## A search over crystals that contain zirconium for a target effective electron mass

Take 12 crystals that contain zirconium. We look for an effective electron mass of 0.81 mₑ, with a tolerance of 0.05 mₑ. We calculate one crystal after another with revPBE in SIESTA. The geometries were fixed in advance. They had been relaxed with PBEsol. We start from what earlier calculations give us. That is the band gap of every candidate, listed below.

```
candidate,band gap (eV)
BaZrAl2O6 (I-42m),3.055
ZrHf3S8 (Pmm2),0.722
Zr3Si3N8 (R3),2.485
ZrSi4GeN8 (F-43m),2.969
ZrSiC2 (P6_3mc),0.866
Zr3GeO8 (Pmm2),2.156
ZrHf3O8 (Pmm2),4.444
ZrSi4GeN8 (Pm),2.551
ZrHf2Si3O12 (P1),4.922
Zr3HfO8 (Pmm2),4.128
Zr2HfSi3O12 (P2),4.782
Zr3SiO8 (Pmm2),2.697
```

Here is a rule of thumb for crystals that contain zirconium. When the band gap is larger, the effective electron mass is mostly larger, too. Earlier results support this, and we use it to choose. We start with ZrHf3S8. The result is 0.48 mₑ. Below target. We go to Zr3GeO8, with its larger band gap of 2.156 eV, and get 0.50 mₑ. The value is below the target. Next comes a crystal with a larger band gap: ZrSi4GeN8 (F-43m), at 2.969 eV. Its result is 0.31 mₑ. That is a step back. ZrSi4GeN8 (F-43m) moved away from the target, against the trend. So the band gap alone does not decide it. We fell short. So we pick Zr3HfO8, which has a larger band gap of 4.128 eV. The result is 0.81 mₑ. That result falls inside the tolerance. The search ends here with this crystal, after four runs.